### Biaxial strain in the (001) plane and the minimum direct gap of GaN (zinc blende): locating a target value

The task is to find the biaxial strain in the (001) plane at which GaN (zinc blende) has a minimum direct gap of 2.413 eV. A deviation of 0.010 eV is allowed. Each run is a calculation with G0W0@PBE, done in VASP 6.6.1. All structures were first relaxed. This was done with PBE. The runs can be done at -0.75, 0, +0.75 and +1.5 %. No other settings are possible.

First, a run at 0 %. This gives 2.623 eV. Too high. With one point we cannot tell which way to move. So we try −0.75 %. The result is 2.660 eV. This is further from the target than before. So we go the other way, to +0.75 %. There we get 2.513 eV. Draw a straight line through the last two results. It meets the target near +1.77 %. We run at +1.5 %, the closest setting. The result is 2.407 eV. The result lies within the tolerance. We are done after four runs.